GaAlN2 (P3m1): adjusting biaxial strain in the (0001) plane to reach a required volume per atom

We seek the biaxial strain in the (0001) plane for which the calculated volume per atom of GaAlN2 (P3m1) equals 11.02 Å³ within 0.02 Å³. All runs use PBEsol in Quantum ESPRESSO. Calculations are available only at the following settings: -1, -0.5, 0, +0.5 and +1 %.

The search starts at 0 %. The result there is 10.93 Å³. The value so far is too low. Since stretching a crystal usually gives it more volume, the next setting is +1 %, which gives 11.09 Å³. A straight line through the last two runs reaches the target at about +0.56 %. The nearest available setting is +0.5 %, which gives 11.01 Å³. Since this value is within the tolerance, no further run is needed. In total, the search took three runs.